Runs with LDA in SIESTA are made on 12 sheets that contain selenium, one candidate at a time, to find one with an electron affinity of 4.3 eV to within 0.1 eV. Before these calculations, all structures were relaxed with PBE+D3(BJ).

From earlier work, the band gap of each candidate is as follows.

| candidate | form | band gap (eV) |
|---|---|---|
| Hf3TeSe5 | single layer | 0.3 |
| BiSb3Te3Se3 | 2 layers | 0.4 |
| Sc2Te2Se | single layer | 0.6 |
| Bi2Se3 | 3 layers | 0.4 |
| Mo2SeS3 | single layer | 1.7 |
| Ga8Se7S | single layer | 2.0 |
| HfSn2Se6 | 2 layers | 0.2 |
| HfPtSe4 | single layer | 0.6 |
| HfSe2 | turned 180°, Se over a hollow | 0.4 |
| GeSn3Se7S | 2 layers | 0.3 |
| Sb2Se3 | single layer | 0.8 |
| ZrHf3Se8 | 2 layers | 0.3 |

For sheets that contain selenium, earlier data show a smaller electron affinity mostly accompanying a larger band gap. That trend informs which candidate comes next.

First up is Sc2Te2Se, which gives 5.2 eV.

Since that is too high, Mo2SeS3 is run next for its larger band gap (1.7 eV). It gives 4.2 eV.

This crystal is the one sought, and the search ends.